# On the biaxial strain in the (0001) plane required for a prescribed in-plane stress of W2MoN3 (R3)

For W2MoN3 (R3), the biaxial strain in the (0001) plane is sought at which the in-plane stress comes to −7.11 GPa, with a tolerance of 0.60 GPa. The runs are PBEsol calculations performed in Quantum ESPRESSO 7.5. Only the settings -1.6, -0.8, +0.8 and +1.6 % are accessible to the calculations.

At −0.8 %, the first calculation yields −3.29 GPa. The current value is too high. It is known that more stretching needs more tensile stress. The search therefore moves to −1.6 %, which yields −7.03 GPa. Since this is within the tolerance, the search terminates here, having required two runs.